Adjusting biaxial strain in the (10-10) plane to reach a target band gap in SiGe3O8 (R-3)

To find the biaxial strain in the (10-10) plane that gives SiGe3O8 (R-3) a band gap of 2.200 eV (within 0.020 eV), we ran a series of PBEsol calculations in CP2K. Structural relaxation was done separately, with r2SCAN, ahead of the calculations reported here. For this question, the choice is limited to -3, -2, -1 and 0 %, since those are the only settings at which runs are possible.

Run 1 is at 0 % and yields 1.737 eV.

Starting from an extreme setting, the first result was too low. Settings on that side are exhausted by definition, so we move inward to −2 %. The result there is 2.051 eV.

A straight line through the last two runs reaches the target at about −2.9 %. The nearest available setting is −3 %, which gives 2.204 eV.

That meets the target within the tolerance, which ends the search after three runs.